Among 13 crystals that contain aluminium, which one reaches a shear modulus of 109.43 GPa within 4.00 GPa? PBE calculations in VASP test one candidate at a time.

Earlier calculations give the formation energy of each candidate:

| candidate | formation energy (eV/atom) |
|---|---|
| Sc2AlN3 (P-3m1) | -1.6165 |
| AlMo3 (Fm-3m) | 0.0015 |
| Al2SbP (P-4m2) | -0.3238 |
| Al3RhIr2 (P4/mmm) | -0.9914 |
| Al2CuAg (Pmm2) | -0.0657 |
| Sc2AlInN4 (Pmmm) | -1.0666 |
| AlGa3Sb2P2 (Amm2) | -0.2421 |
| Al3PN2 (Cmc2_1) | -1.0191 |
| Al3As2P (P3m1) | -0.5269 |
| AlGaIn2Sb4 (P-4m2) | -0.1286 |
| AlNiCu2 (P3m1) | -0.1164 |
| Al2Ga3As4P (R3m) | -0.4139 |
| Al5GaN6 (P31m) | -1.2530 |

Earlier results for crystals that contain aluminium show that those with a higher formation energy mostly have a lower shear modulus. This guides the choice among the candidates.

The calculation for Sc2AlInN4 comes first and yields 134.40 GPa.

To lower the result, a crystal with a higher formation energy is taken: Al3RhIr2 (-0.9914 eV/atom). Its result is 107.65 GPa.

Its result meets the target of 109.43 GPa within the tolerance, and the search among the crystals ends.